Which of the crystals that contain aluminium has the wanted volume per atom

This search looks among 15 crystals that contain aluminium for a volume per atom of 26.9 Å³, within 0.7 Å³, calculating one candidate at a time with PBE+D3(BJ) in SIESTA 5.4.2. For every candidate, the mean atomic mass is known in advance:

| candidate | structure | mean atomic mass (u) |
|---|---|---|
| RbAlO2 | Pna2_1 | 36.11 |
| AlGa3In2As6 | P3m1 | 76.28 |
| AlGa3P4 | P-43m | 45.01 |
| GaAl3As4 | P-43m | 56.29 |
| AlInO3 | R-3c | 37.96 |
| Al4TeSe2S | P3m1 | 53.19 |
| AlIn7As8 | P-42m | 89.38 |
| Al2CuAgSe4 | I-4 | 67.66 |
| AlBP2 | P-4m2 | 24.93 |
| AlIn2P3 | I-4m2 | 58.26 |
| Al2GaInO6 | R3 | 33.45 |
| Al2O3 | R-3c | 20.39 |
| Mg2Al3GaO8 | R-3m | 23.38 |
| AlGaO3 | R32 | 28.94 |
| Al2GaInO6 | Cm | 33.45 |

For crystals that contain aluminium, earlier results indicate that the volume per atom is mostly larger where the mean atomic mass is higher, which informs the choice of candidate.

The first candidate is Al2GaInO6 (Cm), with a volume per atom of 10.8 Å³. Too low. Next comes AlGa3In2As6, whose mean atomic mass is higher at 76.28 u, and it gives 25.3 Å³. AlIn7As8 follows, as its mean atomic mass of 89.38 u is higher and the last result was too low. The result is 28.2 Å³. After three runs, no crystal matching the target of 26.9 Å³ was found. The results and the search rule place the required mean atomic mass between 76.28 u and 89.38 u. No remaining candidate lies in this interval. Closest so far: AlIn7As8, with 28.2 Å³.